# Tuning the mean nearest-neighbour distance of Si4Ge5C3 (Cm) through the share of Ge replaced by Sn

The question was at which share of Ge replaced by Sn the mean nearest-neighbour distance of Si4Ge5C3 (Cm) reached 2.024 Å, within 0.005 Å. We answered it with PBE calculations in SIESTA 5.4.2. The available settings were 0, 20, 60, 80 and 100 %. No others could be used.

The first run was at 20 %. It gave 2.046 Å. The value lay above the target. One run could not tell us which way to move. At 60 %, we got 2.078 Å. We had gone the wrong way. We turned back and ran at 0 %. It gave 2.022 Å. The target was 2.024 Å, and this result fell within the tolerance. The search ended.